# Finding a target effective hole mass among crystals that contain sulfur

Starting from 9 crystals that contain sulfur, candidates were calculated one by one with TPSS in Quantum ESPRESSO 7.5 to find one with an effective hole mass of 0.51 mₑ, within 0.01 mₑ. The crystal structures had been relaxed with PBEsol before these calculations. For each candidate, the minimum direct gap from earlier calculations is given here.

```
candidate,minimum direct gap (eV)
Zn2CdHgS4 (Cm),1.1
CdS (wurtzite),1.4
KLaS2 (R-3m),3.0
MgS (wurtzite),3.7
Zn6CdHgS8 (P3m1),1.0
ZnS (wurtzite),2.5
MgS (rock salt),4.2
BeS (wurtzite),5.4
MgZn6HgS8 (P3m1),1.3
```

The choice of the next candidate was guided by earlier results for crystals that contain sulfur: in these, a larger minimum direct gap was mostly found together with a larger effective hole mass.

1. The search started from MgZn6HgS8, which gave 0.55 mₑ.
2. To bring the value down, a smaller minimum direct gap was needed. Zn6CdHgS8, with a minimum direct gap of 1.0 eV, came next and gave 0.51 mₑ.

This crystal met the target of 0.51 mₑ and was therefore the one sought.